Our target is a band gap of 0.559 eV for InSbTe2Se (single layer), within 0.001 eV. We vary the share of Se replaced by S and calculate each setting with PBEsol+D3 in GPAW. Before these calculations, PBEsol relaxes all crystal structures. At present the workflow accepts just the settings 0, 33.3, 66.7 and 100 %.

The first run, at 100 %, gives 0.472 eV. At the outermost setting the first run gives a value that is too low. The remaining candidates all lie on one side, and the next run, with 33.3 %, gives 0.557 eV. The direction is right and the step too small. We go on to 0 % and get 0.560 eV. This lies within the tolerance, and the search closes after three runs. We interpolate between the runs and find that 0.559 eV exactly corresponds to about 11.1 %.